## Screening of crystals that contain indium for volume per atom

Among 14 crystals that contain indium, a crystal with a volume per atom of 13.4 Å³ within 0.9 Å³ is sought. The volume per atom is obtained for one candidate after another from PET-OMat-S calculations in UPET.

Known values of the mean atomic mass for the candidates are as follows.

```
candidate             mean atomic mass (u)
InCd3As2P (P-6m2)                       90
GaIn2N3 (I-4m2)                         57
Ga2InSbN2 (Imm2)                        67
InBAsP (Pmn2_1)                         58
Al5Ga6InSb9As3 (Cm)                     83
YIn3N4 (Pm-3m)                          61
Na2In3Sn3 (Pmmm)                        93
Ga5InP6 (Pmm2)                          54
AlIn2Sb3 (C222)                        104
Ga5InSb5N (Pmm2)                        91
Cs3K9In2As6 (Pm)                        71
ScAl2InN4 (Aem2)                        34
In2Pt (antifluorite)                   142
BaSrIn4Sb4 (P-3m1)                     117
```

Among crystals that contain indium, a higher mean atomic mass has in earlier results mostly gone with a larger volume per atom. The choice of candidates is guided accordingly.

The search begins with In2Pt. Its volume per atom is calculated as 22.5 Å³.

With the result too high, a candidate with a lower mean atomic mass is selected, namely AlIn2Sb3 at 104 u. It yields 34.3 Å³.

Contrary to the rule of thumb, the result for AlIn2Sb3 is further from the target than before. This shows that the mean atomic mass is not all that matters, and the search goes on. Since the result exceeds the target, the next candidate should have a lower mean atomic mass. This is ScAl2InN4 (34 u), which gives 12.8 Å³.

This is the crystal that was sought, and the search ends.